# Minimum direct gap across crystals of space group Imm2: a search for a target value

Among 13 crystals of space group Imm2, we look for a minimum direct gap of 0.4 eV within 0.1 eV, computing each candidate with r2SCAN in VASP 6.6.1. We first relax all structures with PBEsol and then run the calculations on them. Each candidate comes with a known mean atomic mass, as listed here:

| candidate | mean atomic mass (u) |
|---|---|
| AlGa4As5 | 68.05 |
| Hf2SeS3 | 88.69 |
| K3AuH4O4 | 31.86 |
| ZrHfSiGeO8 | 41.54 |
| SiGe4Sn | 72.89 |
| LuScInN3 | 62.79 |
| AlGaInAs3 | 72.72 |
| SiGe9 | 68.18 |
| Al2GaSb3 | 81.49 |
| BaSc2TiO6 | 37.11 |
| MgHg2Te2Se | 126.61 |
| YScInN3 | 48.45 |
| Ga2In3AsP4 | 68.27 |

Among crystals of space group Imm2, a higher mean atomic mass has mostly gone together with a smaller minimum direct gap in earlier results, and the search makes use of this. We start with Hf2SeS3. The calculation gives 0.6 eV. This is too high, so we take a crystal with a higher mean atomic mass next: MgHg2Te2Se, whose mean atomic mass is 126.61 u. It gives 0.4 eV. The value meets the target of 0.4 eV within the tolerance, so this crystal is the one we want.